This section seeks the strain along [100] under uniaxial stress at which Cd3TeSe2 (Cmc2_1) attains a minimum direct gap of 0.447 eV, to within 0.006 eV, using PBEsol as implemented in the unnamed plane-wave code. Calculations are available only at -3.6, -2.4, -1.2 and 0 %, so the answer can be given only in terms of these settings.

The first setting tried is 0 %, which gives 0.574 eV.

With the first run at one end of the range producing a value that was too high, only settings lying on one side were left to examine. Of these, -2.4 % came next, and the result was 0.497 eV.

Drawing a straight line through the two most recent runs places the target at roughly -4.0 %, so the next run is made at the nearest available setting, -3.6 %, and gives 0.444 eV.

The result is thus within the tolerance, which concludes the search after three runs.